Among 17 crystals of three elements, a crystal with a mean nearest-neighbour distance of 3.012 Å, within 0.050 Å, is sought. The candidates are calculated individually with PBEsol in VASP 6.6.1.

Each candidate is listed below together with its known mean atomic mass.

```
candidate	mean atomic mass (u)
TiNbAl2 (Cmmm)	49
Cu2TeSe (P3m1)	83
Co2RhRu (P2/m)	80
MnCr2Se4 (C2/m)	68
Y3SbP2 (Immm)	75
Pb4TeS3 (Pm-3m)	132
Al3PN2 (I-4m2)	23
B3AsO6 (C2)	20
Mg2SeS (R-3m)	40
ZrNb2C (P6_3/mmc)	72
Fe5Co2Ni3 (P4/mmm)	57
NdClO (P4/nmm)	65
SrRu2P2 (I4/mmm)	70
ZrNb2B6 (R-3m)	38
BaCO3 (C2/m)	39
GeSn2Sb (Cm)	108
FeCo2Pd (P4/mmm)	70
```

Previous calculations on crystals of three elements show that a larger mean nearest-neighbour distance is mostly found together with a higher mean atomic mass. The next candidate is chosen with this in mind.

1. Calculation begins with SrRu2P2, which gives 2.500 Å.
2. The value lies below the target. Moving to a higher mean atomic mass, the next choice is Cu2TeSe (mean atomic mass: 83 u), with the result 2.413 Å.
3. For Cu2TeSe, the result departs from the target despite the trend, which indicates that factors other than mean atomic mass play a part. The search goes on. Being too low, the last result points to a higher mean atomic mass. Pb4TeS3, with 132 u, is calculated next and gives 3.029 Å.

This is the crystal that was sought, and the search ends here.